For Zr3HfSe12 (Cm), the strain along [010] under uniaxial stress yielding a volume per atom of 25.065 Å³ to within 0.050 Å³ is sought. rVV10 calculations with the unnamed plane-wave code are used for this purpose. The search was confined to the discrete settings -3, -1.5, 0, +1.5 and +3 %.

An initial run at 0 % yields 24.712 Å³. +3 % was tried next, because the value so far was too low and stretching a crystal usually gives it more volume. It gave 25.064 Å³. This result is within the tolerance, so the search was concluded.